We want to find the strain along [110] under uniaxial stress at which BaTiO3 (P4mm) has a minimum direct gap of 2.65 eV, within 0.01 eV. The runs are done with r2SCAN in GPAW. Each crystal structure was first relaxed with PBEsol, and the calculations started from these geometries. Keep in mind that calculations are available only at -2.4, -1.2, 0, +1.2 and +2.4 %, so the answer has to be one of these settings.

Starting at +2.4 %, we find 2.43 eV. A value that is too low at an extreme setting leaves only one direction open. Accordingly, 0 % was examined next, and it gave 2.65 eV. This is within the tolerance, so the search stops here.